We determine the biaxial strain in the (0001) plane at which ScAlO3 (R32) has a volume per atom of 9.86 Å³. The tolerance is 0.02 Å³. Calculations use rigid-ion Morse as implemented in LAMMPS 22 Jul 2025. Calculations are available only at -2, -1, 0, +1 and +2 %.

The initial setting is +1 %. It yields 10.22 Å³.

The result to date is too high. The next step follows from the fact that stretching a crystal usually gives it more volume. Setting 0 % gives 10.10 Å³.

A straight line through the last two runs reaches the target near -2.0 %. The nearest available setting is -2 %. It gives 9.86 Å³.

This is within the tolerance, so no further run is needed.

The runs described above are collected below in the order performed.

| strain (%) | volume per atom (Å³) |
|---|---|
| 1 | 10.22 |
| 0 | 10.10 |
| -2 | 9.86 |